Which of 11 crystals that contain aluminium has a shear modulus of 77.85 GPa, within 2.00 GPa? The shear modulus is calculated for one candidate at a time, with MACE-MPA-0 in MACE. From earlier calculations, we already have the formation energy for each candidate:

| candidate | structure | formation energy (eV/atom) |
|---|---|---|
| AlIn4SbP4 | I-4 | -0.264 |
| Y2AlInN4 | P-4m2 | -0.998 |
| AlGaBi2 | Cm | 0.038 |
| Mg5ZnAl3GaO12 | Cm | -2.620 |
| Al4CoPtIr2 | Cmmm | -0.847 |
| AlGaInAs3 | Imm2 | -0.343 |
| YAlIn2N4 | I-4 | -0.661 |
| Y2ScAlO6 | R-3 | -3.510 |
| Al4Ni5Cu | P4/mmm | -0.539 |
| Hf4AlCdC2 | P-6m2 | -0.677 |
| ZrTaAlC | P3m1 | -0.611 |

The choice is guided by earlier results. In crystals that contain aluminium, a higher formation energy mostly comes with a lower shear modulus. For Hf4AlCdC2, the first candidate, the calculation gives 74.48 GPa. That is too low. So a crystal with a lower formation energy comes next: Al4CoPtIr2, whose formation energy is -0.847 eV/atom. It gives 77.18 GPa. That is close enough to 77.85 GPa. The search ends after two runs.